## Locating a target formation energy among crystals that contain magnesium

The question is which of 12 crystals that contain magnesium has a formation energy of -0.5969 eV/atom, within 0.0800 eV/atom. The formation energy is calculated for one candidate at a time with PBE+D3 in GPAW 26.7.0. Each candidate's volume per atom, known from earlier calculations, appears in the following table.

| candidate | structure | volume per atom (Å³) |
|---|---|---|
| CsKMg2F6 | Fm-3m | 14.3 |
| MgZnSbI | P3m1 | 34.1 |
| MgSnN2 | R3m | 14.2 |
| MgZnAsI | P3m1 | 29.6 |
| MgCd2Te3 | P3m1 | 34.0 |
| MgZnPI | P3m1 | 28.0 |
| MgZnBiI | P3m1 | 35.8 |
| Mg3ZnSe4 | P4/mmm | 19.9 |
| Mg2Ga3InO8 | R-3m | 11.3 |
| Mg3ZnS4 | P4/mmm | 17.2 |
| Mg3ZnO4 | P4/mmm | 9.5 |
| MgZnTe2 | P3m1 | 30.7 |

For crystals that contain magnesium, earlier results point to a link: a larger volume per atom usually comes with a higher formation energy. The search uses this as a guide. A first calculation, for MgZnBiI, yields a formation energy of -0.2075 eV/atom. Since the result is above the target, the next candidate has a smaller volume per atom. The choice is MgZnTe2 (30.7 Å³), which gives -0.6290 eV/atom. Its value matches the target of -0.5969 eV/atom within the tolerance, so the search ends here.